**SnO (Pnma): finding the number of layers that gives the wanted band gap**

The task: find the number of layers at which SnO (Pnma) has a band gap of 1.74 eV, within 0.04 eV. We use LDA in VASP 6.6.1 for each run. The structures used here come from an earlier relaxation with rVV10. Pick from 1, 2, 3 and 4 layers. Those are the only settings we can run.

At 4 layers, the first run gives 1.62 eV. The first run sat at one end of the settings, and the value was too low. There is nowhere to go but the other way. So the next run uses 2 layers, which gives 2.04 eV.

Between 2 layers and 4 layers the value crosses the target. We run at 3 layers in that range and get 1.76 eV. Good, that is within the tolerance. No more runs are needed.

Here are all the runs from above, in the order in which they were done.

```
layers  band gap (eV)
4                1.62
2                2.04
3                1.76
```